### Crystals of space group C2/m that contain nitrogen: which one has the wanted band gap

Which of 11 crystals of space group C2/m that contain nitrogen has a band gap of 0.680 eV, within 0.030 eV? Candidates are calculated one at a time with LDA using FLEUR. The crystal structures were relaxed with PBE before these calculations.

The mean atomic masses of all candidates are known in advance. They are shown below.

```
candidate   mean atomic mass (u)
HfMo2N3                    68.74
AlGa6N7                    38.81
Y9ScIn2N12                 51.78
Y9Sc2InN12                 48.87
YInN2                      57.94
Zr2Hf5N7                   83.78
Sc3Al2N5                   25.89
Sc3In2N5                   43.45
AlGa3In2N6                 45.82
ScBiN2                     70.49
Sc4AlInN6                  33.81
```

Candidates are chosen with one trend in mind. In earlier results for crystals of space group C2/m that contain nitrogen, those with a higher mean atomic mass mostly show a smaller band gap.

The search starts with ScBiN2. The result is 0.420 eV. This lies below the target. Next is Y9ScIn2N12, whose mean atomic mass is lower, at 51.78 u. Its result is 0.692 eV. This crystal meets the target. No further candidates were checked.